For K2TeO3 (P-3), the birefringence should reach -0.109, give or take 0.003. The setting varied is the share of K replaced by Na, and each run uses PBEsol in VASP. Runs are available only at the following settings: 0, 25, 50, 75 and 100 %.

The first calculation is done at 50 % and comes out at -0.084. Too high so far. To find out which way to move, a second run is done at 100 %, with a result of -0.118. The target sits between what 50 % and 100 % give, so the run at 75 % comes next and yields -0.110. That is within the tolerance of the target, so the search ends after three runs in total.